## Biaxial strain in the (100) plane and the volume per atom of CrFeSiGe (P2_1)

MACE-MPA-0 calculations in MACE locate the biaxial strain in the (100) plane that gives CrFeSiGe (P2_1) a volume per atom of 12.539 Å³, within 0.010 Å³. We can run calculations only at -0.5, 0, +0.5 and +1 %.

We start at 0 % and obtain 12.452 Å³.
The current result is too low, and stretching a crystal usually gives it more volume. The search therefore tries +1 % next and obtains 12.630 Å³.
From the last two runs, a linear estimate gives about +0.49 %. The closest setting is +0.5 %, and it gives 12.541 Å³.
The result lies within the tolerance, which ends the search after three runs.